**Searching crystals that contain titanium for a target minimum direct gap**

Among 13 crystals that contain titanium, I looked for one with a minimum direct gap of 0.772 eV, within 0.080 eV. I calculated the minimum direct gap with LDA in GPAW, one candidate at a time. The geometries were relaxed with PBE+D3(BJ) in a separate step before I ran these calculations. The table below gives the known mean atomic mass of every candidate.

```
candidate         mean atomic mass (u)
TiSnF8 (Cmmm)                    31.86
CaTiCl2O2 (Pmm2)                 31.81
TiZnCl2O2 (Pmm2)                 36.02
ZrHfTiS6 (R3)                    56.66
HfTiCl8 (P2)                     51.00
TiCdCl2O2 (Pmm2)                 43.86
TiBr2F2 (Cmmm)                   49.13
ZrTiCl8 (P2)                     42.27
Hf2TiS6 (P-3m1)                  66.36
TiPb9O11 (P4)                    99.46
TiCl4 (P2/c)                     37.93
Ti2AsPCl2 (Pm)                   45.42
ZrHfTiS6 (P3m1)                  56.66
```

Among crystals that contain titanium, the earlier calculations mostly pair a higher mean atomic mass with a smaller minimum direct gap. I applied this rule only to crystals that contain titanium when choosing the next candidate. For the first candidate, TiCdCl2O2, I obtained 2.088 eV. The value lies above the target, so I went on to Hf2TiS6, whose mean atomic mass is higher (66.36 u). It gave 0.305 eV. The result was below the target, so the next run was ZrHfTiS6 (R3), with its lower mean atomic mass of 56.66 u. It gave 0.806 eV. That matches the target of 0.772 eV within the tolerance, which makes this crystal the one sought. The search took three runs.